A crystal with a target band gap among crystals that contain tellurium

Here 8 crystals that contain tellurium are screened for a band gap of 0.886 eV, within 0.030 eV. The band gap of each candidate is computed separately with PBE+D3(BJ)+SOC in GPAW. Before these calculations, all structures were relaxed with PBEsol.

The following table lists the mean atomic mass, which is known for every candidate.

```
candidate             mean atomic mass (u)
Cs2TeSe4 (C2/m)                      101.3
CsRbTeSe4 (Cm)                        94.6
Rb2TeSe4 (C2/m)                       87.8
GaAuTeSe (R3m)                       118.3
CdTe (zinc blende)                   120.0
InAuTeSe (R3m)                       129.6
CdCu2SnTe4 (I-42m)                   108.6
Li2Te (antifluorite)                  47.2
```

Among crystals that contain tellurium, a higher mean atomic mass mostly goes with a smaller band gap, as earlier results show. The search uses this to choose the next candidate. The first candidate is InAuTeSe. Its band gap comes out as 0.000 eV. Being below the target, this calls for a candidate with a lower mean atomic mass. Cs2TeSe4, at 101.3 u, gives 0.867 eV. With this result, the target of 0.886 eV is met within the tolerance. The crystal sought has thus been found.